Mo2Se3S (single layer): the strain along a shortest lattice vector under uniaxial stress that gives a band gap of 1.58 eV within 0.01 eV is sought. Each run uses r2SCAN in VASP 6.6.1. These calculations start from structures relaxed with PBEsol. Only 0, +0.8, +1.6 and +3.2 % are open for calculation.

The first calculation, at 0 %, returns 1.71 eV. Starting at an end of the range gave a value that was too high. That leaves settings on one side only. The next run uses +1.6 % and gives 1.65 eV. A straight line through the last two runs reaches the target near +3.47 %. Nearest available setting +3.2 % gives 1.58 eV. The target is met within tolerance after three runs. No further runs.